Calculations with PET-OMAD-S in UPET 0.3.1 were made, one candidate at a time, to find which of 11 crystals that contain indium reached a minimum optical phonon frequency of 38.9 cm⁻¹, within 4.0 cm⁻¹.

The following table lists the known mean atomic mass of each candidate.

| candidate | structure | mean atomic mass (u) |
|---|---|---|
| AlIn4Sb3As2 | R3m | 100.1 |
| In4SbAs3 | P-43m | 100.7 |
| Al2InBiAs2 | P3m1 | 87.9 |
| Ga2InBi2Sb | P3m1 | 132.3 |
| Lu2ScIn9 | P-3m1 | 119.0 |
| NaInSe2 | I4/mcm | 73.9 |
| Ga5InAs4P2 | Pm | 68.8 |
| Sc5InN6 | C2/m | 35.3 |
| YSc2InN4 | I4/mmm | 43.7 |
| In3AsP2 | I-4m2 | 80.2 |
| ZnIn4As4S | R3m | 85.6 |

Among crystals that contain indium, earlier results had shown that a higher mean atomic mass was mostly accompanied by a lower minimum optical phonon frequency. I used this to choose the next candidate.

The calculation for YSc2InN4, the first candidate, gave 142.4 cm⁻¹.

Since the result was too high, the next candidate was chosen with a higher mean atomic mass. This was Lu2ScIn9 (119.0 u), which gave 36.6 cm⁻¹.

This was the crystal that had been sought, and the search ended there.